# Searching among crystals of space group P3m1 for a crystal with a prescribed band gap

The aim of this numerical experiment is to find, among 10 crystals of space group P3m1, one whose band gap is 1.21 eV within 0.06 eV. The band gap is calculated with HSE06 in PySCF 2.15.1, one candidate at a time. The structures used here were not relaxed in the present calculations but had previously been relaxed with r2SCAN. For every candidate the mean atomic mass is known in advance, and it is given in the table below.

```
candidate   mean atomic mass (u)
SiC5                       14.69
AlInBiP                    95.44
BaTiTe3                   113.60
ZnHgTeS                   106.41
AlInAs2                    72.91
Zn2Hg2SeS3                 88.39
Si5Ge                      35.51
ScIn3N4                    55.68
Cd2Hg2SeS3                100.14
Cd3TeSe2                  103.80
```

Earlier results for crystals of space group P3m1 show that those with a higher mean atomic mass mostly have a smaller band gap, and this guides the choice of the next candidate.

As the first candidate we take ZnHgTeS. Its band gap comes out at 0.00 eV.

To raise the value toward the target, a crystal with a lower mean atomic mass is chosen next: ScIn3N4, at 55.68 u, which gives 1.38 eV.

By a straight line through the last two results, the target lies near a mean atomic mass of 61.93 u. AlInAs2 comes closest among the rest (72.91 u) and gives 1.18 eV.

With this value inside the tolerance, the crystal sought has been found, and the search ends after three runs.